# Matching a target Young's modulus within a set of crystals of space group R-3

We search 8 crystals of space group R-3 for one with a Young's modulus of 104 GPa to within 5 GPa, running r2SCAN calculations in VASP one candidate at a time.

The table below lists the volume per atom for every candidate, taken from earlier calculations.

```
candidate	volume per atom (Å³)
YScO3	13.10
Si	18.14
SnPbO3	17.18
BaSnO3	16.22
KTaO3	15.28
CaSnO3	13.47
Te	36.84
C	5.64
```

Earlier results for crystals of space group R-3 show that those with a larger volume per atom mostly have a lower Young's modulus. We use this to guide the choice. We start with YScO3, whose Young's modulus comes out as 191 GPa. We need to come down, so we try a larger volume per atom: BaSnO3 at 16.22 Å³, which gives 106 GPa. That lies close enough to 104 GPa, so this is the crystal the search was meant to find.